For Mo4Se7S (P3m1), we search for the biaxial strain in the (0001) plane that gives a minimum direct gap of 0.97 eV within 0.01 eV. The runs use PBE+D3(BJ) in VASP 6.6.1. Calculations are available only at -0.5, 0, +0.5 and +1 %.

At 0 %, the result is 1.02 eV. The result is too high. To find the direction, we run at -0.5 % and obtain 1.08 eV. Drawing a straight line through the last two results points to about +0.42 %. At the nearest setting, +0.5 %, the result is 0.97 eV. It matches the target of 0.97 eV within the tolerance. No further runs are needed.